## A target surface energy among films with (001) faces that contain aluminium

The question is which of 10 films with (001) faces that contain aluminium has a surface energy of 0.7 J/m², within 0.1 J/m². I calculated the surface energy with SevenNet-0 in SevenNet 0.13.0, one candidate at a time.

The table below lists the mean nearest-neighbour distance of each candidate, as known from earlier calculations.

| candidate | crystal structure | film | mean nearest-neighbour distance (Å) |
|---|---|---|---|
| Al4GeO8(001) | C2/m | 22.8 Å | 1.8044 |
| Al9Rh2(001) | P2_1/c | 4.3 Å | 2.4334 |
| Al12Mo(001) | Im-3 | 11.3 Å | 2.7053 |
| AlCo(001) | P2_13 | 4.5 Å | 2.3927 |
| Al2Ge2O7(001) | C2/c | 4.6 Å | 1.7057 |
| AlPt(001) | P2_13 | 4.9 Å | 2.5347 |
| Al4SiO8(001) | C2/m | 7.4 Å | 1.7881 |
| Ti2AlO5(001) | Cmcm | 14.5 Å | 1.8686 |
| Al2O3(001) | C2/m | 16.4 Å | 1.7847 |
| Al(001) | fcc | 12.1 Å | 2.8449 |

Among films with (001) faces that contain aluminium, the earlier data show mean nearest-neighbour distance and surface energy mostly moving in opposite directions: a larger mean nearest-neighbour distance usually means a lower surface energy. The choice of candidates follows that. Starting with Al2Ge2O7(001), the calculated surface energy is 1.3 J/m². Too high. Moving to a larger mean nearest-neighbour distance, the next candidate is AlCo(001) (2.3927 Å), which gives 2.1 J/m². AlCo(001) went in the opposite direction to what the mean nearest-neighbour distance suggested, so the mean nearest-neighbour distance is only a rough guide. Since the result is above the target, I picked a crystal with a larger mean nearest-neighbour distance, Al(001) with 2.8449 Å, and got 0.7 J/m². This one meets the target of 0.7 J/m², so the search ends here after three runs.